# Search among crystals that contain sulfur for a target shear modulus

Which of 12 crystals that contain sulfur has a shear modulus of 26 GPa, within 1 GPa? The shear modulus is calculated with PET-MAD-S 1.6 in UPET, one candidate at a time.

For each candidate, previous calculations provide the volume per atom, as shown below.

```
candidate   structure  volume per atom (Å³)
MgCu2SeS2       I-4m2                19.955
Cd5Te2Se2S        R3m                30.516
Cu3AgSb4S8         Pm                21.663
MoSn3S8          R-3m                23.616
Hg3SeS2         I-4m2                27.328
LuAgSeS        I4_1md                22.161
Pb4SeS3          Pmmm                27.467
TiSn3S8          R-3m                22.868
Y2Nb2SeSN4      P-6m2                15.295
ZnCdHg2S4          Pm                24.156
WSnTe2S2         Imm2                28.075
NaAuS2       I4_1/amd                19.667
```

For crystals that contain sulfur, previous results indicate that the shear modulus is mostly lower where the volume per atom is larger. Candidates are chosen accordingly.

Starting with Y2Nb2SeSN4, the result is 51 GPa. The value lies above the target. The next candidate has a larger volume per atom: Hg3SeS2, at 27.328 Å³, which gives 12 GPa. A straight line through the last two results puts the target at a volume per atom of about 23.008 Å³. Of the candidates left, TiSn3S8 comes nearest (22.868 Å³), and it gives 28 GPa. The last two results, joined by a straight line, point to a volume per atom near 23.425 Å³. The closest remaining candidate, MoSn3S8 (23.616 Å³), gives 25 GPa. With the target at 26 GPa, this result is close enough, and the search concludes with this crystal.